Surface energy screening across films with (111) faces

Question: which of 14 films with (111) faces has a surface energy of 0.62 J/m², within 0.10 J/m²? Surface energy was calculated one candidate at a time with PBE in GPAW.

Earlier calculations give the following mean nearest-neighbour distances for the candidates:

```json
[
  {"candidate": "K2Te(111)", "crystal structure": "antifluorite", "film": "9.5 Å", "mean nearest-neighbour distance (Å)": 3.54},
  {"candidate": "Ag2Ru(111)", "crystal structure": "antifluorite", "film": "3.6 Å", "mean nearest-neighbour distance (Å)": 2.63},
  {"candidate": "Fe(111)", "crystal structure": "bcc", "film": "4.1 Å", "mean nearest-neighbour distance (Å)": 2.33},
  {"candidate": "Rh(111)", "crystal structure": "fcc", "film": "8.7 Å", "mean nearest-neighbour distance (Å)": 2.69},
  {"candidate": "Li2S(111)", "crystal structure": "antifluorite", "film": "13.2 Å", "mean nearest-neighbour distance (Å)": 2.46},
  {"candidate": "Rb2SnBr6(111)", "crystal structure": "Fm-3m", "film": "12.7 Å", "mean nearest-neighbour distance (Å)": 2.89},
  {"candidate": "CdAu3(111)", "crystal structure": "Cu3Au type", "film": "7.3 Å", "mean nearest-neighbour distance (Å)": 2.97},
  {"candidate": "Ni(111)", "crystal structure": "fcc", "film": "16.3 Å", "mean nearest-neighbour distance (Å)": 2.48},
  {"candidate": "VPt3(111)", "crystal structure": "Cu3Au type", "film": "4.5 Å", "mean nearest-neighbour distance (Å)": 2.55},
  {"candidate": "SrF2(111)", "crystal structure": "fluorite", "film": "10.1 Å", "mean nearest-neighbour distance (Å)": 2.52},
  {"candidate": "MnNi3(111)", "crystal structure": "Cu3Au type", "film": "6.2 Å", "mean nearest-neighbour distance (Å)": 2.49},
  {"candidate": "Mg2Sn(111)", "crystal structure": "antifluorite", "film": "3.9 Å", "mean nearest-neighbour distance (Å)": 2.89},
  {"candidate": "Cs2PbCl6(111)", "crystal structure": "Fm-3m", "film": "12.5 Å", "mean nearest-neighbour distance (Å)": 2.83},
  {"candidate": "W(111)", "crystal structure": "bcc", "film": "7.4 Å", "mean nearest-neighbour distance (Å)": 2.61}
]
```

The choice is guided by earlier results for films with (111) faces, where a larger mean nearest-neighbour distance mostly came with a lower surface energy.

Starting with Rh(111), the surface energy comes out as 1.99 J/m². Too high, so next a crystal with a larger mean nearest-neighbour distance: CdAu3(111) (2.97 Å), which gives 0.62 J/m². This crystal meets the target within the tolerance. Total: two runs.